The aim is to find the biaxial strain in the (001) plane at which the minimum direct gap of GaIn3TeSe3 (Pm) reaches 0.590 eV, within 0.030 eV. This is determined by calculations with PBEsol+D3 in SIESTA 5.4.2. Prior to these calculations, the structures had been relaxed using r2SCAN+D3(BJ). Runs can be carried out at -2.25, -1.5, -0.75 and 0 % and at no other settings.

The first run, at -2.25 %, gave 0.672 eV.
A value that was too high was obtained with the first run, which used an extreme setting. Settings on one side only are left to be tried. -0.75 % was run next and yielded 0.392 eV.
A linear estimate from the last two results places the target near -1.81 %. The closest available setting is -1.5 %, which gave 0.527 eV.
Between -2.25 % and -1.5 %, two adjacent settings, the target of 0.590 eV is crossed, but neither result is close enough to it. The nearest value is 0.527 eV, for -1.5 %. By linear interpolation, the target would be reached at about -1.83 %.